# Locating a crystal with a set band gap among crystals of space group I-4

This report covers a search among 10 crystals of space group I-4 for a band gap of 4.752 eV within 0.200 eV. Each candidate is calculated separately with rSCAN in VASP. The geometries were taken from a previous relaxation with r2SCAN.

The known mean atomic mass of each candidate is listed below.

| candidate | mean atomic mass (u) |
|---|---|
| In2CdS4 | 67.2 |
| HfSnS4 | 70.9 |
| ZrSnS4 | 56.4 |
| BSbO4 | 32.8 |
| In2CdSe4 | 94.0 |
| MnAlCdAgO4 | 45.8 |
| TiSnS4 | 49.1 |
| Pd3As | 98.5 |
| Zr2SiGeO8 | 34.3 |
| ZrHfSiGeO8 | 41.5 |

Among crystals of space group I-4, a higher mean atomic mass has mostly gone with a smaller band gap in earlier results, and the search uses this to choose the next candidate.

1. The search begins with In2CdSe4, for which the result is 1.410 eV.
2. Since the result is below target, TiSnS4 is chosen for its lower mean atomic mass of 49.1 u. It gives 1.264 eV.
3. The result for TiSnS4 moved away from the target, against the rule of thumb. Mean atomic mass is therefore not the only factor. The search continues. Since the result is below target, Zr2SiGeO8 is chosen for its lower mean atomic mass of 34.3 u. It gives 4.646 eV.

The search ends here with this crystal. Total: three runs.